The objective was a minimum direct gap of 2.56 eV (tolerance 0.02 eV) for TiO2 (Pbca), adjusted through the biaxial strain in the (100) plane. Runs were done in the unnamed code with PBE. Only the settings -1.5, 0, +1.5 and +3 % were available for runs.

The first run, at 0 %, gave 2.40 eV. The result fell short of the target, and a single run did not show which way to go. A second run at +1.5 % gave 2.49 eV. By linear estimate from the two latest runs, the target lay near +2.7 %. The next run used +3 % and gave 2.60 eV. Although 2.56 eV fell between the results for +1.5 % and +3 %, neither was within the tolerance, and these two settings were adjacent. The closest run was +3 %, which gave 2.60 eV. By linear interpolation, the target corresponded to about +2.5 %.

A complete log of the runs, in order of execution, follows.

```
strain (%)  minimum direct gap (eV)
0                              2.40
1.5                            2.49
3                              2.60
```